Screening crystals that contain chlorine by mean nearest-neighbour distance

Target: a mean nearest-neighbour distance of 2.642 Å, within 0.040 Å. Candidates: 13 crystals that contain chlorine. Method: r2SCAN in the unnamed code, one candidate per run. The table lists the known mean atomic mass of each candidate.

\begin{tabular}{lr}
\hline
candidate & mean atomic mass (u) \\
\hline
BaSrSbCl (P4/mmm) & 96 \\
Ba4ClF7 (Pm) & 60 \\
ScZn2Te3Cl (P-6m2) & 85 \\
In2AuCl3 (P-3m1) & 89 \\
Li2BrCl (P4/mmm) & 32 \\
Ag2Cl (CdI2 type) & 84 \\
KIn2Cl3 (Immm) & 63 \\
SrNiCl6 (R-3m) & 45 \\
BaSrAsCl (P4/mmm) & 84 \\
BaSrPCl (P4/mmm) & 73 \\
Li5NCl2 (R-3m) & 15 \\
CsKSn4Cl10 (I422) & 63 \\
YClO (P4/nmm) & 47 \\
\hline
\end{tabular}

In earlier results for crystals that contain chlorine, those with a higher mean atomic mass mostly have a larger mean nearest-neighbour distance. The choice of candidate follows this trend. First calculated is BaSrAsCl: 3.205 Å. Since the result lies above the target, SrNiCl6 comes next, with a lower mean atomic mass of 45 u. Its value is 2.327 Å. By a linear estimate from the last two results, the target lies near a mean atomic mass of 59 u. The closest candidate left is Ba4ClF7 (60 u), which yields 2.621 Å. This crystal is the one sought, and the search ends.